**Step by step: setting the density of ZrCo6SiGe5 (P6mm) with the pressure**

We look for the pressure at which ZrCo6SiGe5 (P6mm) has a density of 8.68 g/cm³. A result within 0.02 g/cm³ of this counts as a match. All runs use PBEsol in VASP 6.6.1. It helps to know from the start that runs are possible only at 0, 2.5, 5 and 10 GPa and at no setting in between.

We begin at 2.5 GPa. This first run gives 8.58 g/cm³. At this point the result is too low. Here a basic fact helps us: pressure raises the density. Following it, we choose 10 GPa for the next run and obtain 8.88 g/cm³.

If we draw a straight line through the last two results, it meets the target at roughly 5.0 GPa. We take the closest available setting, 5 GPa, and get 8.69 g/cm³. We have reached 8.68 g/cm³ within the tolerance, and the search ends here.